Which pressure gives NiCu2Ag3Sn2 (R3m) a lattice parameter c of 21.6760 Å, within 0.0400 Å? Runs with PET-OMat-S in UPET settle the question. Calculations are available only at the following settings: 0, 4, 8, 12 and 16 GPa.

A first run is made at 4 GPa. It gives 22.2589 Å. It is known that pressure usually shortens the lattice parameters. As the value is too high, the search moves to 12 GPa and obtains 21.7521 Å. The change was in the right direction but too small. Going on to 16 GPa gives 21.5563 Å. Between the adjacent settings 12 GPa and 16 GPa the result passes through 21.6760 Å, but neither setting gives a value within the tolerance. The best available choice is 12 GPa, at 21.7521 Å. The target would be reached at about 13.6 GPa on a straight line between the two results.

The complete sequence of runs is summarised below.

| pressure (GPa) | c (Å) |
|---|---|
| 4 | 22.2589 |
| 12 | 21.7521 |
| 16 | 21.5563 |